This section describes a search for the biaxial strain in the (10-10) plane that brings the mean nearest-neighbour distance of SiGe5N8 (R-3m) to 1.927 Å, with a tolerance of 0.002 Å. All runs use PBEsol in VASP 6.6.1. Only the settings -2, -1, 0, +1 and +2 % are available for runs.

The search is started at -1 %, where 1.895 Å is found. Because stretching a crystal usually moves its atoms apart and the current value is too low, 0 % is chosen for the next run. It yields 1.907 Å. From a linear estimate based on the last two results, the target is expected near +1.7 %. The closest setting that can be used is +2 %, where 1.927 Å is obtained. The search therefore ends, the target of 1.927 Å having been reached within the tolerance after three runs.

A complete record of the runs is given in the following table, ordered as they were performed.

| strain (%) | mean nearest-neighbour distance (Å) |
|---|---|
| -1 | 1.895 |
| 0 | 1.907 |
| 2 | 1.927 |